Here we have 10 crystals that contain indium, and we want the one whose band gap is 3.8 eV, give or take 0.1 eV. The band gap of each candidate gets calculated with GLLB-SC in GPAW, one after the other. One thing to keep in mind is that the structures were relaxed beforehand with a different method, PBE.

Here is the mean atomic mass of each candidate, which is already known:

```
candidate,structure,mean atomic mass (u)
AlInO3,R3c,38.0
Al5InSb6,P31m,81.7
Al4InBN6,P3m1,26.5
Ga3InO6,R3,42.0
GaInN2,Cm,53.1
GaIn2AsP2,Imm2,72.7
GaInO3,Cm,46.5
GaInO3,R-3,46.5
AlIn2N3,I-4m2,49.8
In4AsP3,Amm2,78.4
```

Because earlier results for crystals that contain indium show a higher mean atomic mass mostly paired with a smaller band gap, the mean atomic mass guides which candidate to try. Starting with In4AsP3, we get a band gap of 0.7 eV. Below the target. Next is AlInO3, whose mean atomic mass is lower at 38.0 u, giving 4.4 eV. The value is too high. A crystal with a higher mean atomic mass is taken next, GaInO3 (Cm) (46.5 u), and gives 2.7 eV. If the change between the last two results were linear, the target would sit at a mean atomic mass of about 41.0 u. Among those left, Ga3InO6 is closest at 42.0 u. It gives 3.8 eV. So this is the crystal we were looking for.